The aim was a mean nearest-neighbour distance of 2.0104 Å for MgZnSn2O6 (R3), to within 0.0010 Å, by adjusting the biaxial strain in the (0001) plane. The calculations used rigid-ion Morse in LAMMPS. Calculations can only be run at the following settings: -1.5, -0.75, 0, +0.75 and +1.5 %.

At 0 %, the calculation gives 2.0168 Å. At this point the result is too high. It is known that stretching a crystal usually moves its atoms apart, so the search moves to −0.75 %. This gives 2.0099 Å. The result is within the tolerance, which ends the search after two runs. By interpolating the calculated results, the setting for exactly 2.0104 Å comes out at approximately −0.696 %.